Which strain along [001] under uniaxial stress gives WMoAs2P2 (Cm) a volume per atom of 16.191 Å³, allowing 0.010 Å³? The answer comes from calculations with vdW-DF-cx, run in SIESTA 5.4.2. Runs can only be done at -1, 0, +1 and +2 %. Nothing in between is available.

Starting at 0 %, the calculation returns 16.039 Å³.

We know that stretching a crystal usually gives it more volume. With the value so far too low, the next setting to try is +2 %. It gives 16.192 Å³.

The target of 16.191 Å³ is met within the tolerance, and the search finishes after two runs.